## Adjusting biaxial strain in the (001) plane in ZnO2 (Pa-3) until the minimum direct gap matches the target

Using HSE06 in VASP 6.6.1, I vary the biaxial strain in the (001) plane until the minimum direct gap of ZnO2 (Pa-3) is 4.54 eV to within 0.01 eV. I used structures relaxed beforehand with r2SCAN. For this, I am restricted to runs at -4.5, -3, -1.5 and 0 %.

Starting at 0 %, I get 4.58 eV. My starting point was already at the end of the range, and the result there was too high. That leaves only one direction to go, so the next run was -1.5 %, which gave 4.57 eV. The last step went the right way but not far enough, so I went further, to -3 %. It gives 4.54 eV. Close enough to 4.54 eV. Search done.